The question is at which biaxial strain in the (11-20) plane the band gap of ZnO (wurtzite) reaches 0.544 eV, within 0.009 eV. I answer it with PBE calculations in VASP. My runs are limited to -3, -1.5, 0, +1.5 and +3 %.

At −1.5 % the result is 0.719 eV. That is too high, and one run does not tell me which direction to go, so I tried +1.5 % next. It gives 0.635 eV.

A linear estimate from the last two points puts the target near +4.8 %. I ran the closest setting, +3 %, and got 0.544 eV. That is within tolerance, so I stopped there.